**Searching crystals that contain cobalt for a given density**

The runs below search 13 crystals that contain cobalt for one whose density is 9.94 g/cm³, allowing 0.20 g/cm³ either way. Each run covers one candidate and uses PET-OMat-S in UPET.

The following table shows the mean atomic mass of all candidates, known in advance.

```
candidate,mean atomic mass (u)
Co4NiCu2Ir (P2/m),76.7
CoNi2Si6 (Immm),38.3
CoNi6PtSi8 (Pm),51.9
CoPd3N (P4/mmm),78.4
Co2PdPtSi4 (Pm),66.5
CoPd4PtSi3 (Pm),84.9
Co5Cu3 (P-6m2),60.7
NbCo2Ag (Heusler),79.7
CoRu2Mo (P-6m2),89.3
Hf3Co4Ni2Si6 (C2/m),70.5
In2CoCu (P-6m2),88.0
Al3CoNiCu (P3m1),43.7
Co3Ni2Si10 (C2/m),38.3
```

Among crystals that contain cobalt, earlier results suggest that a higher mean atomic mass mostly goes with a higher density. The search uses this to choose the next candidate.

The search starts with NbCo2Ag, whose density turns out to be 9.56 g/cm³. That is below the target. The next candidate therefore has a higher mean atomic mass: CoPd4PtSi3, at 84.9 u, which gives 10.03 g/cm³. This crystal meets the target of 9.94 g/cm³, which ends the search.